# Searching crystals that contain platinum for a wanted maximum zone-centre phonon frequency without LO shift

Among 11 crystals that contain platinum, the one with a maximum zone-centre phonon frequency without LO shift of 210.9 cm⁻¹ is to be found, to within 10.0 cm⁻¹. The candidates are calculated one at a time in UPET 0.3.1 with PET-OMat-S.

Before the search is started, the known values of mean nearest-neighbour distance for the candidates are listed, taken from earlier calculations.

| candidate | mean nearest-neighbour distance (Å) |
|---|---|
| Ni2PtIrSi2 (P3m1) | 2.355 |
| Ca2HfPtO6 (C2/m) | 2.117 |
| VPt (CsCl type) | 2.698 |
| Al6CoPtIr4 (P4/mmm) | 2.588 |
| Pt3RuSi3Ge (Pm) | 2.443 |
| Zr4Pt7Ge6 (Im-3m) | 2.696 |
| Pt2Ir2SiGe3 (Pm) | 2.475 |
| Ga2CuPt4Re (R-3m) | 2.611 |
| Ga5PtW2 (P4/mmm) | 2.722 |
| NaPtGe3 (I4mm) | 2.656 |
| La2PtSi6 (Amm2) | 2.540 |

The choice of candidates can be guided by earlier results for crystals that contain platinum. In those, the maximum zone-centre phonon frequency without LO shift was mostly lower when the mean nearest-neighbour distance was larger. A value of 424.4 cm⁻¹ is obtained for Al6CoPtIr4, the first candidate. A larger mean nearest-neighbour distance should bring the value down, so Ga5PtW2 is chosen, with 2.722 Å. Its result is 197.1 cm⁻¹. From the last two results, a straight line suggests a mean nearest-neighbour distance of about 2.714 Å. The candidate closest to this is VPt, with 2.698 Å, and a value of 118.8 cm⁻¹ is found. With VPt, the search has moved away from the target, contrary to the rule of thumb. Mean nearest-neighbour distance is thus only a rough guide, and further candidates are tried. A smaller mean nearest-neighbour distance should bring the value up, so NaPtGe3 is chosen, with 2.656 Å. Its result is 204.8 cm⁻¹. This result lies within the tolerance, and the search among the crystals is stopped here after four runs.